Search over biaxial strain in the (001) plane for a target mean nearest-neighbour distance in CaWO4 (I4_1/a)

This section follows a search for the biaxial strain in the (001) plane that brings the mean nearest-neighbour distance of CaWO4 (I4_1/a) to 1.9199 Å, with a tolerance of 0.0009 Å, based on PET-OMat-S runs in UPET. Runs are available at -3, -2, -1 and 0 % and at no other settings, which means the setting in question can only be one of these.

The first run, at −1 %, gives 1.9335 Å. It is known that stretching a crystal usually moves its atoms apart. With the current value too high, this pointed the search toward −2 %, and the run there gave 1.9267 Å.

A straight line through the last two runs reaches the target at about −3.0 %, so the nearest available setting, −3 %, is taken next and gives 1.9202 Å. The result is within the tolerance of the target, which concludes the search.